### Lattice parameter a of CdTe (zinc blende) as a function of share of Te replaced by Se

The aim is to establish the share of Te replaced by Se for which the lattice parameter a of CdTe (zinc blende) lies within 0.0200 Å of 6.4741 Å. To this end, runs at several settings were made with bond-order in LAMMPS. The available settings are restricted to 0, 25, 50, 75 and 100 %, and no intermediate values can be computed.

A first calculation at 25 % yields 6.3705 Å. The result lies below the target. To establish which way to move, a second run is made at 0 %, yielding 6.4849 Å. The result is thus close enough to the target, and the search is complete after two runs.